**Tuning the transverse speed of sound of HgTe (zinc blende) by share of Hg replaced by Cd**

Goal: find the share of Hg replaced by Cd at which the transverse speed of sound of HgTe (zinc blende) equals 1.376 km/s to within 0.020 km/s. Method: Stillinger-Weber calculations in LAMMPS 22 Jul 2025. For this question, the set of allowed settings is fixed: 0, 25, 50, 75 and 100 %.

Run 1 is at 50 % and gives 1.565 km/s. The result is too high, and one point does not give a direction. A second run at 75 % gives 1.697 km/s. A linear estimate from the last two runs puts the target near 14 %. We use the closest available setting, 25 %. It gives 1.445 km/s. The linear estimate from the last two runs is about 11 %. At 0 %, the nearest available setting, the result is 1.336 km/s. Here the search stops without success. The closest result is 1.336 km/s, from 0 %. It is one of two neighbouring settings, 0 % and 25 %, whose results lie on either side of the target of 1.376 km/s. Neither is within the tolerance. A straight line between these two results meets the target at about 9 %.